# Minimum direct gap across crystals of space group Amm2: locating a match

Which of 11 crystals of space group Amm2 has a minimum direct gap of 1.30 eV, within 0.09 eV? Candidates are calculated one by one with PBEsol in VASP 6.6.1. Known from earlier calculations, the mean nearest-neighbour distance values of the candidates are as follows.

| candidate | mean nearest-neighbour distance (Å) |
|---|---|
| La4Se3O4 | 2.46 |
| PbTiO3 | 1.99 |
| CsPbCl3 | 2.97 |
| BaZr3Pb2O9 | 2.14 |
| SrZr3Pb2O9 | 2.11 |
| CaZr3Pb2O9 | 2.09 |
| Na2LiS3 | 2.44 |
| Ga3AlN4 | 1.92 |
| Ba2ScTaO6 | 2.15 |
| Sc2Al3GaN6 | 2.02 |
| KScPb2S6 | 2.44 |

For crystals of space group Amm2, a larger mean nearest-neighbour distance has mostly come with a smaller minimum direct gap in earlier results, and the choice uses this. Ga3AlN4 comes first, with a minimum direct gap of 2.20 eV. Too high. A crystal with a larger mean nearest-neighbour distance comes next: Ba2ScTaO6, at 2.15 Å. It gives 1.33 eV. That matches 1.30 eV within the tolerance, so this is the crystal.